Finding the biaxial strain in the (010) plane that gives In2TeS (Fmmm) a desired band gap

At which biaxial strain in the (010) plane does the band gap of In2TeS (Fmmm) come to 0.50 eV, within 0.01 eV? We settle this by calculations with r2SCAN in VASP. Calculations are available only at the following settings: 0, +1, +2 and +3 %.

At 0 %, the first run gives 0.20 eV. The opening run was placed at the edge of the range of settings. Its result fell short of the target, which leaves only the settings on one side to explore. Moving to +2 % gives 0.40 eV. Drawing a straight line through the two most recent results, the target lies at roughly +3.0 %. At the nearest setting, +3 %, the result is 0.50 eV. The result at +3 %, 0.50 eV, is close enough to 0.50 eV, so we stop here after three runs.